### Setting the volume per atom of LaGa2Ni (Cmmm) by adjusting the pressure

At which pressure does the volume per atom of LaGa2Ni (Cmmm) come to 17.4 Å³, within 0.1 Å³? This is determined here with PBEsol calculations carried out in SIESTA. Only the settings 0, 3, 6, 9 and 12 GPa are available for the runs.

The initial run is made at 6 GPa and gives 18.2 Å³. So far the value is too high. Since pressure lowers the volume per atom, the next setting should lie on the side that corrects this, and 9 GPa was chosen. It gave 17.8 Å³. The last two runs define a straight line that crosses the target at about 12.0 GPa. Of the available settings, 12 GPa is closest, and it yields 17.4 Å³. This result lies close enough to the target, so no further runs are needed.